Using UPET with PET-OMat-S, we search for the pressure that brings the change in volume per atom of SiGeO4 (P6_3) to -16.15 % within 0.50 %. Runs can be carried out only at 3, 6, 9 and 12 GPa, with no intermediate settings.

The search begins at 6 GPa, with a result of -11.24 %. Too high, but a single point leaves the direction open, so a second run follows at 9 GPa. It yields -14.55 %.

The step was too small, though correctly directed. The next run, at 12 GPa, gives -17.05 %. No available setting meets the tolerance. The target -16.15 % falls between the results for 9 GPa and 12 GPa, of which 12 GPa comes closest at -17.05 %, and a straight line between them reaches the target near 10.9 GPa.